To find the biaxial strain in the (11-20) plane at which PtRu (WC type) has an in-plane stress of -6.49 GPa (within 1.00 GPa), I did a series of PBEsol runs with GPAW 26.7.0. The calculations can only be run at -3, -1.5, +1.5 and +3 %.

The first run, at +3 %, gave 14.01 GPa.

So far the value had come out too high. As more stretching needs more tensile stress, the sensible next step was +1.5 %, and that run gave 7.16 GPa.

Drawing a straight line through the last two results gives about -1.5 % for the target. The closest setting I could use was -1.5 %, and there the result was -6.82 GPa.

That falls within the tolerance, so no further runs were needed.